The aim was a maximum zone-centre phonon frequency without LO shift of 648 cm⁻¹ for HfTiO4 (I-4m2), with a tolerance of 3 cm⁻¹, reached by varying the biaxial strain in the (001) plane. All runs were done in MACE at the MACE-MPA-0 level. Runs were available for -2.4, -1.6, -0.8 and 0 %, and only for these.

Starting at -2.4 %, the calculation returned 667 cm⁻¹. The value from the first run was too high. That run had used an extreme setting, so all remaining settings lay on one side of it, and -0.8 % came next, giving 628 cm⁻¹. A linear estimate from the last two runs put the target at about -1.62 %. The run was made at -1.6 %, the closest setting available, and gave 647 cm⁻¹. This lay close enough to 648 cm⁻¹, and the search was ended after three runs.